To find the biaxial strain in the (001) plane at which NiPt3Si2Ge2 (Pm) has a volume per atom of 15.014 Å³ (within 0.030 Å³), I ran PBE calculations in GPAW. The set of possible settings is fixed: -2.4, -1.2, 0, +1.2 and +2.4 %.

Starting at 0 %, the result is 15.365 Å³.
So far the value is too high. The next setting follows from the fact that stretching a crystal usually gives it more volume, which points to −1.2 %. Its result is 15.194 Å³.
Linearly, the last two runs point to about −2.5 %. The nearest setting is −2.4 %, and the calculation there gives 15.032 Å³.
That meets the target within the tolerance, and the search ends there.